For CuS (P6_3mc), we look for the biaxial strain in the (0001) plane at which the strain normal to the plane comes to -1.2 %, allowing 0.3 % either way. We use PET-OMat-S in UPET 0.3.1 for each calculation. Only the settings -2.4, -1.2, +1.2 and +2.4 % can be used for the runs, so we have to pick from this list.

For a start, we try -2.4 %, which gives 2.8 %. So far the value is too high. Here some physics helps: a crystal that is stretched in a plane usually gets thinner across it. Following that, we try -1.2 % and get 1.4 %. A linear estimate based on the last two runs points to about +1.0 %. At +1.2 %, the nearest available setting, the result is -1.3 %. This result is within the tolerance, and we are done after three runs.